Dependence of the lattice parameter c of GaAlN2 (Pmn2_1) on pressure

This section determines, by PBEsol calculations in VASP, the pressure for which the lattice parameter c of GaAlN2 (Pmn2_1) is 5.0433 Å, within 0.0030 Å. The setting can take only the values 0, 2, 4 and 6 GPa, and no others are available for calculation.

The search begins at 2 GPa, where the result is 5.0751 Å. At this stage the result was too high. It is known that pressure usually shortens the lattice parameters. Accordingly, the search moved to 6 GPa, where the calculated value was 5.0421 Å. As this is within the tolerance of the target value, no further runs were made. The search required two runs. An interpolation between the runs gives about 5.85 GPa for exactly 5.0433 Å.